This section describes a search for the share of Hf replaced by Zr that brings the Young's modulus of HfN (rock salt) to 406.07 GPa, within a tolerance of 0.90 GPa. All runs used PBEsol in the unnamed code. The setting can take only the values 0, 25, 50, 75 and 100 %, and no other values were available for the calculations.

A first run at 75 % gives 411.05 GPa. This is too high, and a single run does not show in which direction to move, so a second run was made at 25 %. It gives 420.48 GPa. The value moved away from the target instead of toward it. A run on the other side, at 100 %, yields 405.77 GPa. With this, the target of 406.07 GPa is met within the tolerance, and the search is finished after three runs.